Finding the thickness of a film with (110) faces that gives TiAlCu2 (P4mm) a chosen mean nearest-neighbour distance

At what thickness of a film with (110) faces does the mean nearest-neighbour distance of TiAlCu2 (P4mm) reach 2.4843 Å, within 0.0006 Å? Calculations with r2SCAN in the unnamed plane-wave code answer this. We may pick from 4.1, 6.2, 8.3 and 10.3 Å. No other setting can be run.

The first run, at 4.1 Å, gives 2.4716 Å. The first run used the setting at one end of the range. Its result was too low. Only settings on one side remain, so 8.3 Å comes next. It gives 2.4780 Å. Closer, but not there. A run further on, at 10.3 Å, gives 2.4846 Å. This is within the tolerance. The search ends.